# Finding the strain along [1-100] under uniaxial stress that gives W2MoN3 (P-6m2) a chosen mean nearest-neighbour distance

At which strain along [1-100] under uniaxial stress does the mean nearest-neighbour distance of W2MoN3 (P-6m2) reach 2.1455 Å, within 0.0010 Å? Calculations with PBE in CP2K answer this. Calculations are available only at the following settings: -3, -2, -1 and 0 %.

The search begins at 0 %, where the result is 2.1642 Å. The value so far is too high. Since stretching a crystal usually moves its atoms apart, the next setting should lie on the side this indicates, so we try −1 %. It gives 2.1568 Å. Since the last step helped but did not go far enough, the next run is at −3 %. It gives 2.1417 Å. The target lies between the results at −3 % and −1 %, so the next run is at −2 %, between the two. It gives 2.1490 Å. The target of 2.1455 Å lies between the results for −3 % and −2 %, which are neighbouring settings, but neither result is within the tolerance. The closer of the two is −2 %, at 2.1490 Å. A straight line between the two results reaches the target at about −2.5 %.